## A chosen volume per atom sought among crystals with the rock-salt structure

Among 9 crystals with the rock-salt structure, one with a volume per atom of 30.28 Å³ within 0.60 Å³ is sought. LDA+SOC calculations in the unnamed plane-wave code, one candidate at a time.

Mean atomic mass, already known, for each candidate:

```
candidate  mean atomic mass (u)
LaS                        85.5
AgCl                       71.7
InTe                      121.2
LaSe                      108.9
NaI                        74.9
CdS                        72.2
SnSb                      120.2
KI                         83.0
LaBi                      173.9
```

Earlier results for crystals with the rock-salt structure show that a higher mean atomic mass mostly goes with a larger volume per atom. This guides the choice of candidates. For KI, the first candidate, volume per atom is 39.75 Å³. Above the target, so a lower mean atomic mass is tried next. AgCl, at 71.7 u, gives 19.19 Å³. A straight line through the last two results gives a mean atomic mass of about 77.8 u. The nearest candidate left, NaI with 74.9 u, gives 30.70 Å³. Close enough to 30.28 Å³, so this is the crystal sought.